## Finding the biaxial strain in the (10-10) plane that gives AlN (wurtzite) a set minimum direct gap

The question is which biaxial strain in the (10-10) plane brings the minimum direct gap of AlN (wurtzite) to 6.142 eV, within 0.020 eV. Each run uses G0W0@PBE in VASP 6.6.1. All crystal structures had first been relaxed with LDA. Runs can be made at -0.8, 0, +0.8 and +1.6 % and at no other settings.

The first run, at +0.8 %, gives 6.023 eV. One run cannot tell which way raises the value. A run at +1.6 % gives 5.926 eV. On a straight line through the last two points, the target lies at about -0.18 %. A run at the nearest setting, 0 %, gives 6.113 eV. Right direction, too short a step. The next run, at -0.8 %, gives 6.189 eV. Neither -0.8 % nor 0 % gives a result within tolerance of the target, 6.142 eV, although the target lies between their results. The nearer one is 0 % (6.113 eV). By a straight line between the two, the target would be reached at about -0.31 %.

Run log, in the order the calculations were made:

| strain (%) | minimum direct gap (eV) |
|---|---|
| 0.8 | 6.023 |
| 1.6 | 5.926 |
| 0 | 6.113 |
| -0.8 | 6.189 |